# Finding a target mean nearest-neighbour distance among crystals that contain zirconium

We are looking for a crystal among 11 crystals that contain zirconium whose mean nearest-neighbour distance is 2.2629 Å, give or take 0.0200 Å. Each candidate is calculated separately with PBE in the unnamed code.

The table below lists the mean atomic mass of each candidate, which is already known.

| candidate | structure | mean atomic mass (u) |
|---|---|---|
| Sr2ZrSnO6 | P4/mbm | 48.1 |
| ZrHfTiN3 | Imm2 | 59.9 |
| Sr4ZrSn3O12 | P4/m | 49.5 |
| Zr3C2 | P6_3/mmc | 59.5 |
| ZrNbVN3 | I4mm | 46.2 |
| Zr3HfO8 | P1 | 48.3 |
| ZrHfCN | P1 | 73.9 |
| ZrIrP2 | P4/nmm | 86.3 |
| Zr3Nb2N5 | R-3m | 53.0 |
| ZrHf3O8 | P-4m2 | 62.9 |
| Zr2NiPdSn2 | P-4m2 | 97.5 |

Among crystals that contain zirconium, a higher mean atomic mass mostly goes with a larger mean nearest-neighbour distance, according to earlier results. That helps us decide which candidate to try.

We start with Sr4ZrSn3O12, which gives 2.1829 Å.

Too low. We pick Zr3C2, whose mean atomic mass is higher at 59.5 u, and obtain 2.2745 Å.

That matches the target within the tolerance, and the search ends with this crystal.